**A screen of films that contain aluminium for a chosen work function**

Using SIESTA with PBEsol, we calculate the work function of 12 films that contain aluminium one at a time, until one reaches 4.639 eV within 0.050 eV.

The table below lists the mean nearest-neighbour distance for each candidate, as known from earlier calculations.

| candidate | crystal structure | film | mean nearest-neighbour distance (Å) |
|---|---|---|---|
| AlCo2Si2(10-10) | P-3m1 | 10.2 Å | 2.27 |
| AlCu(11-20) | – | 8 Å, Al at the surface | 2.48 |
| Al5Co(001) | P2/m | 13.0 Å | 2.58 |
| Al2CoCu3(11-20) | – | 8 Å, Co at the surface | 2.39 |
| Ta2Al3Ga3(100) | – | 8 Å, Ga at the surface | 2.69 |
| SrAl2Si2(11-20) | P-3m1 | 6.3 Å | 2.62 |
| Al2NiRh(110) | P4/mmm | 4.2 Å | 2.49 |
| AlCoCu(110) | half-Heusler | 3.9 Å | 2.38 |
| Li9Al4(001) | C2/m | 5.2 Å | 2.69 |
| AlCoW(0001) | P3_112 | 8.5 Å | 2.49 |
| AlCuAg(100) | I4mm | 7.8 Å | 2.57 |
| LaAlGe(110) | I4_1md | 7.7 Å | 2.70 |

Guiding the search is a trend seen earlier in films that contain aluminium, whose members with a larger mean nearest-neighbour distance mostly show a smaller work function. We start with Li9Al4(001), which gives 2.255 eV. The value lies below the target. Next is AlCo2Si2(10-10), whose mean nearest-neighbour distance of 2.27 Å is smaller, and it gives 4.627 eV. The search is therefore over: this crystal meets 4.639 eV.